Among 9 crystals that contain silicon, the aim is to find one whose effective electron mass equals 0.60 mₑ to within 0.01 mₑ. Candidates are calculated one after another with r2SCAN in VASP 6.6.1. Before these calculations, all structures were relaxed with PBEsol. For each candidate, the band gap is known from earlier calculations and is given below.

```
candidate          band gap (eV)
ZrSi2GeO8 (Cmm2)           3.118
SiGe2SnO8 (P3m1)           3.470
Si3Ge7 (Imm2)              0.709
Li4Si2PN3 (Amm2)           0.871
SiO2 (Ima2)                6.406
Si6GeSnO16 (C2/m)          4.231
Si3Pb3N8 (Pm)              0.466
SiSn3O8 (Immm)             2.118
Si6GeSnO16 (C2)            4.602
```

Within crystals that contain silicon, earlier results link a larger band gap to a larger effective electron mass in most cases. The candidates are chosen accordingly. For Si6GeSnO16 (C2/m), the first candidate, the calculation gives 0.42 mₑ. Because the result is too low, SiO2 is calculated next. Its band gap of 6.406 eV is larger, and it yields 0.59 mₑ. With this result the search for a crystal matching 0.60 mₑ is complete.